The aim is to find, among 10 crystals that contain silver, a crystal with a bulk modulus of 44.5 GPa, accepted within 5.0 GPa. Each candidate is calculated separately with PET-OMat-S, using UPET. The table below lists the formation energy of each candidate, taken from earlier calculations.

| candidate | structure | formation energy (eV/atom) |
|---|---|---|
| VAg8 | I4/mmm | 0.14 |
| Cd3CoAgAu3 | P4mm | 0.03 |
| NiAg3 | Pmm2 | 0.18 |
| TiAl2Ag | Heusler | −0.09 |
| La3ScAg4 | Im-3m | −0.22 |
| Nb2Ni3Ag | R-3m | 0.10 |
| In2Ni4CuAg | Pm | 0.00 |
| AlInAg2Se4 | Pm | −0.45 |
| CuAgPdSn | Pmmm | −0.16 |
| AgIrW2 | Pmm2 | 0.24 |

In earlier results for crystals that contain silver, the bulk modulus mostly rises with the formation energy, so that a higher formation energy goes with a higher bulk modulus. The candidates are chosen accordingly. The first crystal to be calculated is Nb2Ni3Ag, and the result is 178.2 GPa. To bring the value down, the next candidate should have a lower formation energy. The choice is AlInAg2Se4, at −0.45 eV/atom, which gives 41.2 GPa. The search is complete after two runs, because this crystal matches the target within the tolerance.